Searching crystals that contain gallium for a wanted minimum direct gap

I want to find which of 13 crystals that contain gallium has a minimum direct gap of 5.950 eV, within 0.100 eV. I calculate the minimum direct gap one candidate at a time with r2SCAN+rVV10 in VASP. Before these calculations I relaxed the structures with PBEsol.

The candidates and their mean atomic masses, which are already known:

```
candidate    structure  mean atomic mass (u)
YAlGaN3             Cm                    38
Li2AlGaO4         C2/m                    22
ZnGa4CdO8        F-43m                    42
MgGaInO4           R3m                    39
GaInO3        P6_3/mmc                    47
ScGaN2            R-3m                    36
YGaCu2S4           I-4                    52
Sr2TaGaN4         P4mm                    60
Sc2GaInO6        P-6m2                    37
Ga6Sb2AsP3          Pm                    69
Al3Ga2InSb6         Cm                    89
Ga3AlN4           P3m1                    37
AlGaInP3          Imm2                    51
```

Earlier results for crystals that contain gallium show that those with a higher mean atomic mass mostly have a smaller minimum direct gap. I use this to guide the choice. For Ga3AlN4, the first candidate, I get 2.756 eV. The value falls short, so the next candidate is Li2AlGaO4, with the lower mean atomic mass of 22 u. I get 5.884 eV. This is the crystal I was looking for.